### Locating the target electron affinity in a screen of films that contain oxygen

We look for a crystal among 13 films that contain oxygen with an electron affinity of 5.688 eV, to within 0.100 eV. Each run covers one candidate, with PBE+D3(BJ) in VASP 6.6.1. Relaxation of the structures was done earlier, with PBEsol.

The table lists the band gap of each candidate as obtained in earlier calculations.

| candidate | crystal structure | film | band gap (eV) |
|---|---|---|---|
| InCuO2(11-20) | R-3m | 9.9 Å | 0.3 |
| Si2N2O(010) | Cmc2_1 | 11.0 Å | 3.1 |
| Bi2SO2(100) | I4/mmm | 7.6 Å | 1.7 |
| Mg4CdO5(010) | Immm | 8.7 Å | 2.2 |
| SiGeO4(100) | Pmn2_1 | 8.4 Å | 1.1 |
| SnSiO4(010) | Cmmm | 12.9 Å | 1.5 |
| SrMgO2(001) | Pnma | 10.8 Å | 2.9 |
| SnO2(001) | rutile | 8.0 Å | 0.5 |
| Li2AlGaO4(010) | C2/m | 7.1 Å | 2.7 |
| CO2(0001) | P3_121 | 6.1 Å | 5.1 |
| AlInO3(11-20) | R3c | 10.3 Å | 1.9 |
| SiO2(001) | P4_12_12 | 8.8 Å | 3.6 |
| MgGe3SnO8(100) | – | 10 Å, Sn at the surface | 3.4 |

Earlier results for films that contain oxygen show that those with a larger band gap mostly have a smaller electron affinity. This guides the choice.

1. Starting with Si2N2O(010), we obtain an electron affinity of 3.423 eV.
2. The value falls short, so we choose a smaller band gap. SnO2(001), with 0.5 eV, gives 5.801 eV.
3. Too high. We move to a larger band gap and take SiGeO4(100) (1.1 eV), which gives 5.740 eV.

This crystal fits the target within tolerance, so the search stops here.